For GaCuS2 (P3m1), we search for the biaxial strain in the (0001) plane that brings the in-plane stress to -3.1 GPa, allowing a deviation of 0.3 GPa. All runs use PET-OMat-S in UPET 0.3.1. Only the following settings are available for runs: -2, -1, +1 and +2 %.

We begin at -1 % and obtain -1.4 GPa. Because more stretching needs more tensile stress, a result that is too high points toward -2 %. Running at -2 %, we obtain -3.0 GPa. That is within the tolerance, and the search is complete.